Here we want to know what share of Si replaced by Ge brings the mean nearest-neighbour distance of Si (Ia-3) to 2.48 Å, within a tolerance of 0.01 Å. Each step is a calculation with PBE using GPAW. You cannot pick any value you like here. Runs are possible at 0, 25, 50, 75 and 100 %, and at no other settings.

Starting at 50 %, the result is 2.40 Å. Since the result is too low and a single run cannot show the direction, we try 100 % next, which gives 2.48 Å. This result is close enough to the target of 2.48 Å, and the search stops here after two runs.